**Search over the biaxial strain in the (001) plane for a desired volume per atom of BaHg (CsCl type)**

This search looks for the biaxial strain in the (001) plane that brings the volume per atom of BaHg (CsCl type) to 36.4 Å³, with a tolerance of 0.1 Å³, using PBE calculations run in VASP. Only the settings -1, 0, +1 and +2 % were available for the runs.

The initial setting is 0 %, and it gives 36.9 Å³. Because stretching a crystal usually gives it more volume, a result that is too high tells us which side of the range to try next. We therefore choose -1 % and obtain 36.4 Å³. The search ends here, since 36.4 Å³ at -1 % lies within the tolerance.